# Lattice parameter b of Sr2ZrTiO6 (Amm2) as a function of pressure

At what pressure is the lattice parameter b of Sr2ZrTiO6 (Amm2) equal to 5.776 Å, within 0.005 Å? PET-OMat-S calculations in UPET 0.3.1 give the answer. Calculations can be done at 0, 2, 4, 6 and 8 GPa and at no other setting.

Starting at 4 GPa gives 5.746 Å. The current value is too low. It is known that pressure usually shortens the lattice parameters. This points to 0 GPa, and the run there gives 5.802 Å. By a straight line through the last two points, the target lies at about 1.9 GPa. 2 GPa is the nearest setting and gives 5.773 Å. This is within the tolerance of the target, so the search ends.